Out of 12 crystals that contain carbon, I wanted one whose shear modulus came to 20.8 GPa within 5.0 GPa. I ran PET-OMAD-S calculations in UPET 0.3.1, one candidate after another.

I started from the formation energy values that earlier calculations had produced for the candidates:

```
candidate   structure  formation energy (eV/atom)
TaVMo2C4          R3m                      -0.256
Si2GeSn3C6         Cm                       0.477
ZrTiC2           C2/m                      -0.861
Si3Ge3PbC        Pmm2                       0.286
ZrHf2CN2         Imm2                      -1.695
Si4SnC5            Cm                      -0.009
Ca2MgC3N6        C2/m                      -0.860
Zr3CN             R3c                      -1.204
Ta6SiC5          C2/m                      -0.403
Si4GeC            P-1                       0.097
Zn4C3            R-3m                       1.159
Nb3VSiC3         P3m1                      -0.607
```

In earlier results for crystals that contain carbon, the shear modulus was mostly lower when the formation energy was higher, which I used to pick the next candidate. First I calculated Si3Ge3PbC. Its shear modulus was 40.8 GPa. That was too high, so I took a crystal with a higher formation energy next: Si2GeSn3C6, with a formation energy of 0.477 eV/atom. It gave 103.2 GPa. The step to Si2GeSn3C6 led away from the target, against expectation, so the formation energy did not tell the whole story. The search continued. Since the value was too high, I went for Zn4C3, with a higher formation energy of 1.159 eV/atom. It came out at 22.3 GPa. Since that was close enough to 20.8 GPa, this crystal was the one sought.